Calculations with PBEsol in VASP 6.6.1 are used to find the biaxial strain in the (11-20) plane that gives In2SbAs (R3m) an in-plane stress of −0.713 GPa, with a tolerance of 0.100 GPa. Runs are available at -1.6, -0.8, +0.8 and +1.6 % and at no intermediate or further settings.

At −1.6 %, the first calculation gives −1.480 GPa. Because more stretching needs more tensile stress, a value that is too low indicates which side to search. The next setting was +0.8 %, and the result was 0.715 GPa.

Drawing a straight line through the last two points puts the target near −0.76 %. The run at −0.8 %, the nearest available setting, gives −0.732 GPa. This is sufficiently close to the target of −0.713 GPa, so the search ends after three runs.